In this part we want to find the share of As replaced by Sb at which the lattice parameter c of Tl3AsS3 (R3m) reaches 7.10 Å, within 0.04 Å. To answer this we ran calculations with MACE-MPA-0 in MACE. Our choice was restricted to the settings we could actually run, which were 0, 33.3, 66.7 and 100 %.

The first run, at 100 %, gives 7.90 Å.

The value from the first run, at the extreme setting, was too high. With only one direction left to go, we moved on to 66.7 %. This run gave 7.80 Å.

We moved in the right direction, just not far enough. Going on to 33.3 % gives 7.35 Å.

From a straight line through the last two runs we expect the target at about 15 %. The nearest setting is 0 %, giving 7.13 Å.

This meets the target of 7.10 Å within the tolerance, which ends the search.